### Tuning the electron affinity of TiSiC2 (P3m1) by thickness of a film with (11-20) faces

For TiSiC2 (P3m1), the aim is an electron affinity of 3.675 eV within 0.030 eV, reached by varying the thickness of a film with (11-20) faces. The runs use RPBE in GPAW. A relaxation with PBE preceded these calculations and supplied the crystal structures. Calculations are available only at the settings 4.9, 6.5, 8.1 and 9.7 Å.

The search begins at 9.7 Å, where the result is 3.119 eV.
The value from the first run, made at the end of the available range, is too low. The search accordingly moves to the settings that remain on one side, beginning with 8.1 Å, which gives 3.178 eV.
The value moved toward the target without reaching it, and the search continues further at 6.5 Å, which gives 3.237 eV.
Continuing in the same direction, the next run at 4.9 Å gives 3.656 eV.
This satisfies the tolerance, which concludes the search.